## Tuning Na2O (antifluorite) to a target minimum direct gap by way of the pressure

Target: a minimum direct gap of 1.961 eV for Na2O (antifluorite), within 0.020 eV, to be reached by adjusting the pressure. Runs use PBEsol in VASP. Possible settings: 0, 2.5, 5 and 7.5 GPa only.

The first run, at 5 GPa, gives 2.289 eV. The value is above the target. A single run says nothing about direction, so 2.5 GPa is tried as well and gives 2.131 eV. A linear estimate from the last two runs points to about −0.2 GPa. The closest available setting, 0 GPa, gives 1.951 eV. Target reached within the tolerance after three runs, so no further runs are needed.